# Screening films that contain silicon by their work function

In this example we search among 13 films that contain silicon. The goal is a work function of 4.78 eV, within 0.03 eV. We run PBEsol calculations in VASP 6.6.1, one candidate after another. Before we start, let us look at what is known. Earlier calculations provide the mean nearest-neighbour distance of each candidate. The table lists them.

| candidate | crystal structure | film | mean nearest-neighbour distance (Å) |
|---|---|---|---|
| BaSi(100) | Cmcm | 5.0 Å | 2.77 |
| Pd4SiGe(100) | C2/m | 9.9 Å | 2.42 |
| VCoNiSi3(11-20) | R3m | 7.6 Å | 2.27 |
| Pt2Si(101) | I4/mmm | 13.1 Å | 2.40 |
| NiSi(110) | P2_13 | 9.5 Å | 2.30 |
| W3Si4Ge2(001) | C2/m | 13.5 Å | 2.56 |
| TaSiGe(0001) | P3_212 | 6.6 Å | 2.62 |
| NiIrSi2(110) | Pmm2 | 6.7 Å | 2.33 |
| CoPtSi4(11-20) | R-3m | 7.7 Å | 2.32 |
| TiSi2(001) | Cmcm | 8.9 Å | 2.46 |
| WSiGe(110) | I4mm | 9.2 Å | 2.54 |
| PdPtSi2(010) | Pmc2_1 | 18.0 Å | 2.41 |
| TaSi2(001) | I4/mmm | 16.3 Å | 2.60 |

Earlier results for films that contain silicon show a trend. Those with a larger mean nearest-neighbour distance mostly have a smaller work function. We use this to guide our choice. Let us begin with BaSi(100). Its work function is 2.28 eV. This falls short of the target. Next we look for a smaller mean nearest-neighbour distance. We take NiSi(110), whose mean nearest-neighbour distance is 2.30 Å. It yields 4.78 eV. So this crystal matches the target of 4.78 eV. We can stop the search now.